**How the shear strain between [1-100] and [11-20] can be chosen to give MoS2 (P6_3/mmc) a required mean nearest-neighbour distance**

We wish to determine the shear strain between [1-100] and [11-20] that brings the mean nearest-neighbour distance of MoS2 (P6_3/mmc) to 2.395 Å, to within 0.001 Å. The calculations are made in VASP 6.6.1 with r2SCAN+D3(BJ). The available settings are limited to 0, +1.2, +2.4 and +3.6 %, and the answer must be sought among these.

We begin at +2.4 % and obtain 2.391 Å. We are below the target, and from one result we cannot yet tell the direction. We therefore calculate at 0 % as well, with the result 2.400 Å. A straight line through the last two results reaches the target at about +1.3 %. The nearest available setting is +1.2 %, which gives 2.395 Å. This meets the target of 2.395 Å: at +1.2 %, the value is 2.395 Å. In total, three runs were needed.